A search of crystals that contain molybdenum for a target shear modulus

Here we search 12 crystals that contain molybdenum for one with a shear modulus of 111.27 GPa, accepting a deviation of 3.00 GPa. The calculations, made one candidate at a time, use PET-OMAD-S in UPET. The following table gives the formation energy for every candidate. These values were obtained in earlier calculations.

```
candidate          formation energy (eV/atom)
PtMo (Pmma)                            -0.356
W2MoSi4Ge2 (Fmm2)                      -0.343
CuPtMo6 (Pm-3)                         -0.011
TiMoN (P2_1/c)                         -1.006
TaVMoP3 (P-6)                          -0.913
Mo2SbAs (P-6m2)                        -0.055
TiRuMo2C2 (Imm2)                       -0.196
NbMo3 (Cmmm)                           -0.037
HfMo5N6 (C2/m)                         -0.771
TiMo2N (P4/nmm)                        -0.897
W2MoSn6 (C222)                          0.308
MoSiGe (Pmc2_1)                        -0.392
```

Within crystals that contain molybdenum, earlier results show that the shear modulus is mostly lower when the formation energy is higher. This observation guides the choice that follows.

To begin with, we calculate PtMo and find a shear modulus of 141.71 GPa. We are above the target, so we look for a higher formation energy. The choice falls on CuPtMo6, with -0.011 eV/atom, which gives 103.36 GPa. A linear estimate from the last two results suggests a formation energy of roughly -0.082 eV/atom. Among those left, Mo2SbAs is the nearest, at -0.055 eV/atom. Its result is 85.62 GPa. Contrary to the rule of thumb, Mo2SbAs moves the result away from the target. We should keep in mind that other factors besides the formation energy play a part. Since the value is too low, the next candidate should have a lower formation energy. We take W2MoSi4Ge2 (-0.343 eV/atom) and find 154.59 GPa. If we draw a straight line through the last two results, we expect the target near a formation energy of -0.162 eV/atom. The closest remaining crystal is TiRuMo2C2 (-0.196 eV/atom), which yields 111.19 GPa. This completes the search: TiRuMo2C2 reaches 111.19 GPa, which meets the target. It took five runs in all.